This section looks at the band gap of BP (zinc blende). We look for the strain along [111] under uniaxial stress where it equals 1.65 eV, within 0.03 eV. All runs use HSE06@PBE in GPAW 26.7.0. The crystal structures were relaxed with PBEsol before these calculations. The runs are limited to -4.5, -3, -1.5 and 0 %.

We begin with a run at 0 %. It gives 1.96 eV. The search started at one end of the range, and the result was too high. That leaves only the settings on one side. I chose -1.5 % for the next run. The result was 1.84 eV. The last two runs give a linear estimate of about -3.9 %. The nearest available setting is -4.5 %. It gives 1.41 eV. A straight line through the last two runs reaches the target at about -2.8 %. The nearest setting we can use is -3 %. It gives 1.66 eV. This is within the tolerance of the target, so the search ends.